For Al4SbAs3 (R3m), the goal is a minimum optical phonon frequency of 38.68 cm⁻¹ within 0.50 cm⁻¹, and the pressure that gives it is sought through PBE calculations in VASP 6.6.1. Runs are possible at 0, 2, 4 and 8 GPa only, so the answer has to be one of these settings.

The search begins at 0 GPa, with a result of 48.33 cm⁻¹. With the first setting already at the limit of the range and its result too high, every remaining candidate lies on one side. Next in line is 4 GPa, with a result of 44.43 cm⁻¹. From a linear estimate through the last two runs, the target lies near 9.9 GPa, so the next run is at 8 GPa, the closest setting available. It gives 38.91 cm⁻¹. That result lies close enough to 38.68 cm⁻¹, so no further run is needed.